This section determines the share of Bi replaced by Y that brings the density of Bi2SeO2 (I4/mmm) to 8.596 g/cm³ within 0.200 g/cm³. The calculations use PBEsol in the unnamed code. We can run the calculation only at 0, 25, 50, 75 and 100 %.

The search opens with a run at 0 %. It yields 9.639 g/cm³. With the first run at the outermost setting and its value too high, all remaining settings lie on a single side. The calculation therefore continues with 50 %, which yields 7.720 g/cm³. From a linear estimate through the last two points, the target lies at about 27 %. At 25 %, the closest available setting, the calculation gives 8.697 g/cm³. This meets the target 8.596 g/cm³ within the tolerance and ends the search after three runs.